We seek the biaxial strain in the (0001) plane that brings the in-plane stress of KAgBr2 (P-3m1) to -0.8 GPa. The tolerance is 0.1 GPa. Calculations use LDA in CP2K 2026.2. Calculations are available only at -1.5, -0.75, +0.75 and +1.5 %.

The first run, at +1.5 %, gives 0.7 GPa.

Because more stretching needs more tensile stress, a result that is too high points to -0.75 %. That setting gives -0.4 GPa.

A linear estimate from the last two runs gives about -1.57 %. We run at -1.5 %, the closest setting, and obtain -0.8 GPa.

The target is reached within the tolerance. In total, three runs were made.